**Picking a crystal with a given Debye temperature from crystals with the zinc-blende structure**

The question here is which of 9 crystals with the zinc-blende structure has a Debye temperature of 350.9 K, within 8.0 K. We calculate the Debye temperature for one candidate at a time with WC in GPAW. For each candidate, the volume per atom is already known from earlier calculations:

```
candidate  volume per atom (Å³)
MgS                        22.6
InP                        25.3
InAs                       28.1
SiSn                       26.9
TaC                        13.8
MgTe                       33.4
SiGe                       21.4
MgSe                       26.2
AlP                        20.5
```

Among crystals with the zinc-blende structure, a larger volume per atom has mostly gone together with a lower Debye temperature in earlier results, which helps guide the choice here. The first candidate is InP, and its Debye temperature comes out as 294.8 K. Since that falls short, we go for a smaller volume per atom. MgS, with a volume per atom of 22.6 Å³, gives 348.4 K. So this crystal matches within the tolerance, and the search stops here.